For LaMg (CsCl type), the biaxial strain in the (001) plane is sought at which the Fermi velocity equals 3.52 ×10⁵ m/s within 0.01 ×10⁵ m/s. All runs use PBE in FLEUR. Calculations are available only at the following settings: -3, -2, -1 and 0 %.

Starting at 0 % yields 3.48 ×10⁵ m/s. Too low a value at the very first setting, which lies at one end of the range, leaves settings on one side only. Of these, -2 % is tried next and gives 3.56 ×10⁵ m/s.

On a straight line through the previous two results the target falls at about -1.0 %. Running at -1 %, the nearest setting, gives 3.52 ×10⁵ m/s. The search is complete after three runs, since the result lies within the tolerance.